Which of 8 crystals that contain molybdenum has a phonon-limited resistivity at 300 K of 15.32 μΩ cm? A deviation of up to 1.00 μΩ cm is accepted. The phonon-limited resistivity at 300 K is computed with r2SCAN in the unnamed code, for one crystal after another.

The table below gives the known Fermi velocity of each candidate. The values are taken from earlier calculations.

```
candidate	mean Fermi velocity (×10⁵ m/s)
TaRuWMo (F-43m)	4.2
TaCo2Mo (Cmmm)	4.2
TiMo3 (Fm-3m)	5.7
NbMo3 (Fm-3m)	7.1
NbCo2Mo (Cmmm)	4.4
TaMo2 (I4/mmm)	8.1
TaMoC2 (P-6m2)	3.8
Mo2AsP (P-6m2)	5.9
```

Among crystals that contain molybdenum, a higher Fermi velocity mostly goes with a lower phonon-limited resistivity at 300 K. The search uses this to choose the next candidate.

1. The first calculation is for TiMo3. The phonon-limited resistivity at 300 K is 8.60 μΩ cm.
2. This result is too low. The next candidate therefore has a lower Fermi velocity. It is NbCo2Mo, with a Fermi velocity of 4.4 ×10⁵ m/s. Its result is 14.74 μΩ cm.

The target of 15.32 μΩ cm is met by this crystal. The search stops after two runs.